## Which of the crystals that contain niobium has the wanted Debye temperature?

The aim is to find, among 10 crystals that contain niobium, a crystal whose Debye temperature is 639 K within 10 K. We calculate one candidate after another, using PBEsol in the unnamed code. The table below lists the known mean atomic mass of each candidate.

| candidate | mean atomic mass (u) |
|---|---|
| TiNb2N3 (P-6m2) | 46 |
| HfNb2VN4 (P-6m2) | 59 |
| ZrHfNb2N4 (I-4m2) | 64 |
| NbAs (NiAs type) | 84 |
| NbPtRh2 (P4/mmm) | 123 |
| TaNb (P4/mmm) | 137 |
| TaNbMoC2 (R3m) | 79 |
| NbCo2Rh (P4/mmm) | 78 |
| TaNbVN3 (P-6) | 61 |
| ZrNb3CN3 (Amm2) | 53 |

Earlier results for crystals that contain niobium show that those with a higher mean atomic mass mostly have a lower Debye temperature, and we use this to guide the choice. We start with ZrNb3CN3, which gives 692 K. To bring the result down, we choose ZrHfNb2N4, whose mean atomic mass is higher at 64 u. The calculation gives 578 K. A straight line through the last two results puts the target at a mean atomic mass of about 58 u. Of the candidates left, HfNb2VN4 comes nearest (59 u), and it gives 670 K. The value is too high. TaNbVN3 has a higher mean atomic mass, namely 61 u, so it comes next, giving 642 K. So this is the crystal in question, and no further candidates need to be checked.